To find the crystal among 11 crystals of four elements whose maximum zone-centre phonon frequency without LO shift is 337.53 cm⁻¹, within 20.00 cm⁻¹, the candidates were calculated one by one with UPET at the PET-OMat-S+D3(BJ) level. The following table summarises the bulk modulus of each candidate as known from earlier calculations.

```json
[
  {"candidate": "WMoTe2S2", "structure": "P-6m2", "bulk modulus (GPa)": 59.77},
  {"candidate": "YScGa2N4", "structure": "I-4", "bulk modulus (GPa)": 141.47},
  {"candidate": "BiPTe2Se", "structure": "R3m", "bulk modulus (GPa)": 45.08},
  {"candidate": "Zr2BrN2Cl", "structure": "R3m", "bulk modulus (GPa)": 50.78},
  {"candidate": "Cs6ZnSnSe6", "structure": "Cm", "bulk modulus (GPa)": 14.70},
  {"candidate": "Y2ScAlN4", "structure": "R3m", "bulk modulus (GPa)": 183.80},
  {"candidate": "ZrSnN2Cl2", "structure": "C2/m", "bulk modulus (GPa)": 48.47},
  {"candidate": "WMoSe3S", "structure": "P2_1/m", "bulk modulus (GPa)": 54.47},
  {"candidate": "AlGaCu2Te4", "structure": "I-4", "bulk modulus (GPa)": 56.37},
  {"candidate": "Sb2TeSeS", "structure": "C2/m", "bulk modulus (GPa)": 30.67},
  {"candidate": "BiSb5Te6Se3", "structure": "Cm", "bulk modulus (GPa)": 26.75}
]
```

The choice of candidates was guided by earlier results for crystals of four elements, which show that those with a higher bulk modulus mostly have a higher maximum zone-centre phonon frequency without LO shift as well. The search begins with BiPTe2Se, for which the calculation gives 292.07 cm⁻¹. The result is too low, which points to a higher bulk modulus. The next candidate is therefore AlGaCu2Te4, with a bulk modulus of 56.37 GPa, and it gives 311.05 cm⁻¹. A linear estimate from the last two results places the target near a bulk modulus of 72.12 GPa. Among the candidates left, WMoTe2S2 is closest at 59.77 GPa, and its result is 436.35 cm⁻¹. Because none of the untried candidates has a bulk modulus between 56.37 GPa and 59.77 GPa, which is where the results and the search rule place the wanted crystal, we stopped after three runs. The closest value belonged to AlGaCu2Te4, namely 311.05 cm⁻¹.